Sought is a crystal among 11 crystals of space group C2/m whose mean nearest-neighbour distance is 2.7238 Å (within 0.0400 Å). Candidates are calculated one after the other with optB88-vdW, using SIESTA. The mean atomic mass is already known for each candidate and is listed below.

| candidate | mean atomic mass (u) |
|---|---|
| Mg3ZnO4 | 25 |
| HfSnO4 | 60 |
| CuBiCl4 | 69 |
| Na6ZnSb2 | 50 |
| ZnCd2Cl6 | 56 |
| In3Ag2Sn | 113 |
| IrTe2 | 149 |
| InCuBr4 | 83 |
| HfO2 | 70 |
| Zr5VN6 | 49 |
| Li5TaO5 | 27 |

Among crystals of space group C2/m, a higher mean atomic mass has mostly been found together with a larger mean nearest-neighbour distance in earlier results. The choice of the next candidate was guided by this.

The first candidate is ZnCd2Cl6, for which 2.5277 Å is obtained. Too low a value is found, so the search moves to a higher mean atomic mass. For HfO2, with 70 u, 1.9993 Å is obtained. The result for HfO2 moved away from the target, against the rule of thumb, so the mean atomic mass is not all that counts. The search is continued. Since the value is too low, a higher mean atomic mass is looked for. IrTe2 (149 u) is chosen and gives 2.6886 Å. This crystal matches the target of 2.7238 Å within the tolerance and is taken as the result of the search.